For Ti2SeS (Imm2), the question was at which biaxial strain in the (100) plane its density would equal 5.31 g/cm³, within 0.01 g/cm³. It was answered with PBE calculations run in the unnamed code. Runs were possible only at -1.5, -0.75, 0, +0.75 and +1.5 %.

A first run was made at 0 %, giving 5.34 g/cm³. The value so far was too high. Since stretching a crystal usually lowers its density, the next run used +0.75 %, which gave 5.29 g/cm³. No setting met the target. The target of 5.31 g/cm³ lay between the results for the neighbouring settings 0 % and +0.75 %, but neither result was within the tolerance. The closest was +0.75 %, with 5.29 g/cm³. A straight line between the two results reaches the target at about +0.45 %.